Using VASP 6.6.1 at the HSE06 level, I search for the pressure that brings the minimum direct gap of Si7Ge (Cmm2) to 0.85 eV, with a tolerance of 0.01 eV. All structures were relaxed with PBE prior to the calculations reported here. Only the settings 0, 1.5, 3 and 4.5 GPa could be computed, so the answer has to be chosen from among them.

The initial run at 0 GPa gives a value of 1.00 eV. My first result, obtained at one limit of the settings, exceeded the target. With only one direction left to explore, I ran 3 GPa next and obtained 0.90 eV.

Drawing a straight line through the two most recent results, I place the target at about 4.5 GPa. The calculation at 4.5 GPa, the closest setting available, yields 0.85 eV. This is close enough to 0.85 eV to meet the tolerance, and I stopped there.